### Search over pressure for a set lattice parameter a in SrHf2SnO6 (P4/mmm)

Question: which pressure brings the lattice parameter a of SrHf2SnO6 (P4/mmm) to 4.0500 Å, within 0.0020 Å? Method: PET-OMAD-S in UPET. The choice of setting is limited to 0, 2, 4 and 6 GPa.

The first calculation is done at 4 GPa. It gives 4.0648 Å. So far the result is too high. Since pressure usually shortens the lattice parameters, the search moves to 6 GPa. The value there is 4.0507 Å. This lies close enough to the target of 4.0500 Å. The search stops after two runs.